**Target electron affinity of HgZnTe2 (R3m) reached through the thickness of a film with (11-20) faces**

The aim is an electron affinity of 4.208 eV for HgZnTe2 (R3m), within 0.030 eV. The thickness of a film with (11-20) faces required is searched for with r2SCAN+rVV10 in the unnamed plane-wave code. Structures relaxed previously with PBE were used for these calculations. No settings other than 4.5, 6.8, 9.1 and 11.3 Å were considered in the runs.

At 6.8 Å, the first run yields 4.059 eV. With the value too low and only one run available, the direction is unknown. A second run is therefore made at 4.5 Å, giving 3.628 eV. The value moved away from the target with the last step. The setting is taken to the other side, to 11.3 Å, and gives 4.211 eV. This is within the tolerance, and the search is ended.

The runs are summarised in the following table, in the order in which they were carried out.

```
thickness (Å)  electron affinity (eV)
6.8                             4.059
4.5                             3.628
11.3                            4.211
```